### Screening films with (111) faces for a specified ionisation energy

This experiment searches 13 films with (111) faces for an ionisation energy of 3.425 eV, with a tolerance of 0.200 eV. The ionisation energy of each candidate is obtained separately with PBE in Quantum ESPRESSO 7.5. The table below lists the band gap of each candidate, taken from earlier calculations.

| candidate | crystal structure | film | band gap (eV) |
|---|---|---|---|
| SrF2(111) | fluorite | 16.9 Å | 6.383 |
| Sr3H4Cl2(111) | – | 10 Å, Cl at the surface | 2.141 |
| PbF2(111) | fluorite | 3.5 Å | 3.572 |
| CdF2(111) | fluorite | 12.7 Å | 3.007 |
| Mg2Sn(111) | antifluorite | 15.7 Å | 0.153 |
| C(111) | diamond | 18.6 Å, H-capped | 2.594 |
| Cd3Br2F4(111) | – | 10 Å, Br at the surface | 2.017 |
| Rb2TiCl6(111) | Fm-3m | 17.7 Å | 2.218 |
| Li2O(111) | antifluorite | 21.4 Å | 2.969 |
| Ge(111) | diamond | 13.3 Å, H-capped | 0.236 |
| BaCl2(111) | fluorite | 17.1 Å | 5.339 |
| K2PtCl6(111) | Fm-3m | 17.3 Å | 1.881 |
| Si4Br(111) | – | 13 Å, H-capped, Br at the surface | 0.840 |

Earlier results for films with (111) faces show that those with a larger band gap mostly have a higher ionisation energy. This guides the choice of candidates.

Candidate 1: SrF2(111). Result: 7.692 eV. Above target. Next: K2PtCl6(111), smaller band gap (1.881 eV). Result: 6.695 eV. The result exceeds the target. The next candidate therefore has a smaller band gap: Mg2Sn(111) (0.153 eV), which gives 3.346 eV. That identifies the crystal in question, and the search stops here.